At which biaxial strain in the (0001) plane does the density of TaWSe3S (P3m1) reach 8.69 g/cm³, to within 0.02 g/cm³? Calculations with PBE+D3(BJ) in GPAW answer this. No setting other than 0, +0.75, +1.5 and +2.25 % can be run.

First run at 0 %: the result is 8.82 g/cm³.

So far the result is too high. It is known that stretching a crystal usually lowers its density. The search therefore moves to +0.75 %, which gives 8.70 g/cm³.

That meets the target of 8.69 g/cm³ within the tolerance, so no further runs are needed.